## Selection among crystals of three elements by effective hole mass

From a set of 14 crystals of three elements, a crystal with an effective hole mass of 1.8 mₑ is sought, with a tolerance of 0.1 mₑ. The effective hole mass is computed for one candidate at a time using PBE+D3 in VASP. Earlier calculations provide the band gap for every candidate, as summarised in the following table.

| candidate | band gap (eV) |
|---|---|
| In2SeS (P-6m2) | 0.448 |
| ZnCd3S4 (P-43m) | 1.296 |
| Sr2ZnP2 (Ibam) | 0.753 |
| Al2AsP (R3m) | 1.317 |
| ZnGeN2 (R-3m) | 0.759 |
| In4Se3S (P3m1) | 0.378 |
| Sr2CdP2 (Ibam) | 1.008 |
| CaMg4O5 (Immm) | 4.178 |
| Al3SbAs2 (I-4m2) | 1.141 |
| ZnSiN2 (R-3m) | 2.272 |
| Na3IO (Pm-3m) | 2.115 |
| Na3ClO (Pm-3m) | 2.118 |
| Mg4CdO5 (Immm) | 2.322 |
| Mg4ZnO5 (Immm) | 3.254 |

In earlier results for crystals of three elements, those with a larger band gap have mostly shown a larger effective hole mass. The search makes use of this relation when selecting candidates.

1. Starting with Na3IO, the result obtained is 1.3 mₑ.
2. This is too low, so a crystal with a larger band gap is chosen next: Mg4ZnO5, with a band gap of 3.254 eV. It gives 2.2 mₑ.
3. A linear estimate from the two most recent results puts the target near a band gap of 2.748 eV. The nearest remaining candidate is Mg4CdO5 (2.322 eV), which yields 1.8 mₑ.

This is the crystal that was sought, and the search concludes here.